**Picking a crystal by reflectance at 589 nm among crystals that contain indium**

The goal is to find, among 13 crystals that contain indium, a crystal whose reflectance at 589 nm is 27 % to within 1 %. The reflectance at 589 nm was computed with PBEsol in VASP 6.6.1, candidate by candidate.

Here is the minimum direct gap for each candidate, taken from earlier calculations:

```
candidate,minimum direct gap (eV)
La2AlInO6 (R-3),4.3
In2Te3 (I4_1md),1.2
ScInAg2S4 (P2/m),1.3
Sc2In2N3F3 (C2),2.0
GaInS3 (Cc),1.2
In2S3 (Cc),1.6
ZnGa2In2CdO8 (Pm),0.9
MgZnGa2In2O8 (Pm),1.6
Sc2In2P3F3 (C2),0.4
In3Os (P4_2/mnm),0.7
TaNbIn2O8 (P2),3.5
GaInCu2S4 (I-42m),0.3
TaInSn2O6 (Fm-3m),1.9
```

Looking at earlier results for crystals that contain indium, those with a larger minimum direct gap tend to have a lower reflectance at 589 nm. I used that to pick candidates.

The first candidate is ZnGa2In2CdO8, and its reflectance at 589 nm comes out at 15 %. That's too low, so next is a crystal with a smaller minimum direct gap: GaInCu2S4, at 0.3 eV. It gives 27 %. GaInCu2S4 comes out at 27 %, which is close enough to 27 %. The search took two runs.